We search 10 crystals of space group I4/m for a crystal with a bulk modulus of 19.08 GPa, accepting deviations up to 0.10 GPa. Each candidate is calculated separately with PET-OMat-S+D3(BJ) in UPET. The starting point is the mean nearest-neighbour distance of the candidates, taken from earlier calculations and given in the following table.

```
candidate   mean nearest-neighbour distance (Å)
In2Te5                                    2.870
TaF5                                      1.911
BiF5                                      2.039
Sc4InN5                                   2.199
Ga2Te5                                    2.716
Cs2SrZnBr6                                2.883
NbF5                                      1.923
PF5                                       1.620
AsF5                                      1.761
Cs2ZnPbBr6                                2.881
```

For crystals of space group I4/m, earlier results indicate that a larger mean nearest-neighbour distance mostly comes with a higher bulk modulus, so the next candidate is picked accordingly. The calculation for In2Te5, the first candidate, yields 24.36 GPa. Because the last result is too high, we move to Ga2Te5, whose mean nearest-neighbour distance of 2.716 Å is smaller. The calculation yields 24.33 GPa. The result is above the target, so we continue with BiF5, a candidate with a smaller mean nearest-neighbour distance (2.039 Å), and obtain 23.29 GPa. This is too high, so the next candidate should have a smaller mean nearest-neighbour distance. We choose NbF5, whose mean nearest-neighbour distance is 1.923 Å, and obtain 21.86 GPa. The straight line through the last two results hits the target near 1.697 Å in mean nearest-neighbour distance. Of the crystals left, AsF5 is nearest, with 1.761 Å. It comes out at 19.03 GPa. With this value inside the tolerance, the crystal sought has been found, and the search ends after five runs.